A density of 6.068 g/cm³, within 0.200 g/cm³, was sought among 10 crystals of two elements by calculating one candidate at a time with BLYP+D4 in the unnamed plane-wave code.

The following table gives the known mean atomic mass of every candidate.

| candidate | structure | mean atomic mass (u) |
|---|---|---|
| MnSe | rock salt | 67 |
| InP | zinc blende | 73 |
| NbP | I4_1md | 62 |
| BN | P6_3/mmc | 12 |
| MgO | rock salt | 20 |
| AlNi | CsCl type | 43 |
| HgTe | zinc blende | 164 |
| InPd | CsCl type | 111 |
| ZnO | wurtzite | 41 |
| TlBr | CsCl type | 142 |

Among crystals of two elements, a higher mean atomic mass has been found in earlier results to go mostly with a higher density, and the choice of candidates was guided accordingly. A value of 6.396 g/cm³ was obtained for the first candidate, NbP. As the value exceeded the target, AlNi, whose mean atomic mass is lower at 43 u, was calculated next and gave 6.127 g/cm³. This crystal was therefore identified as the one sought, after two runs.